The bulk modulus of 12 crystals that contain aluminium is calculated one candidate at a time, with LDA in VASP, until one reaches 69.7 GPa within 7.0 GPa.

For each candidate, the formation energy from earlier calculations is:

| candidate | structure | formation energy (eV/atom) |
|---|---|---|
| NbAlO4 | Cmmm | -3.21 |
| Al3Ga2As5 | R3m | -0.41 |
| AlAs | NiAs type | -0.29 |
| YSc2AlN4 | Pmmm | -1.95 |
| YAl3N4 | Pm-3m | -1.29 |
| AlGa2N3 | P3m1 | -1.12 |
| ScAlN2 | P4/mmm | -1.79 |
| Al3PN2 | Imm2 | -1.17 |
| Al3Cu | Cu3Au type | -0.04 |
| Al2AsP | Pmn2_1 | -0.53 |
| AlCo2Pb2 | P-3m1 | 0.07 |
| YAlO3 | R-3 | -3.62 |

For crystals that contain aluminium, earlier results link a higher formation energy to a lower bulk modulus in most cases. The choice follows this rule. For YAlO3, the first candidate, the bulk modulus is 189.7 GPa. This is too high, so the next candidate has a higher formation energy: ScAlN2, with -1.79 eV/atom. It gives 240.7 GPa. Against the rule of thumb, ScAlN2 moved the result away from the target. The formation energy does not decide alone. A crystal with a higher formation energy is required, as the last value is too high. AlCo2Pb2, whose formation energy is 0.07 eV/atom, yields 68.7 GPa. The result is within the tolerance. This crystal is the one sought, found after three runs.